Out of 13 point defects in crystals that contain barium, the search looks for one with a defect formation energy of 14.65 eV ± 0.60 eV. Each candidate is calculated in turn with PBEsol in Quantum ESPRESSO 7.5.

The outward shift of the neighbours of each candidate is known from earlier calculations and is listed below.

```
candidate   crystal structure                                                                 defect  mean outward shift of neighbours (Å)
Ba3TiAl2O8                 Cm                              O vacancy (site 8 of 8), cell of 27 atoms                                -0.081
BaSr2Ti3O9              P-3m1                             Ti vacancy (site 1 of 2), cell of 29 atoms                                 0.133
BaRh2As2               I4/mmm                                           Ba vacancy, cell of 24 atoms                                -0.023
BaPd2As2               P4/mmm                                           Pd vacancy, cell of 29 atoms                                -0.025
BaSrTi2O6                 R3m                             Ti vacancy (site 2 of 2), cell of 29 atoms                                 0.203
BaPbF6                   R-3m  F vacancy, +1.6% biaxial strain in the (0001) plane, cell of 23 atoms                                -0.022
BaCl2                    Pnma                            Cl vacancy (12-fold site), cell of 23 atoms                                -0.056
Ba2HfO4                I4/mmm                             O vacancy (next to 1 Hf), cell of 34 atoms                                 0.097
BaPd2             cubic Laves                                           Ba vacancy, cell of 23 atoms                                -0.067
BaTiO3                   Amm2                                           Ti vacancy, cell of 29 atoms                                 0.192
BaSi                     Cmcm                                           Si vacancy, cell of 27 atoms                                 0.092
BaTi2PbO6                Amm2                              O vacancy (site 2 of 4), cell of 29 atoms                                 0.139
BaSrZrNbO6              F-43m                                           Ba vacancy, cell of 39 atoms                                 0.074
```

The search draws on a tendency seen in earlier results for point defects in crystals that contain barium, where those with a larger outward shift of the neighbours mostly also have a higher defect formation energy.

The first calculation, for the O vacancy in Ba2HfO4, yields 6.36 eV. Too low, so the search moves to a larger outward shift of the neighbours. The Ti vacancy in BaSrTi2O6, with 0.203 Å, gives 14.87 eV. As the result falls within the tolerance, this crystal is the one the search was for.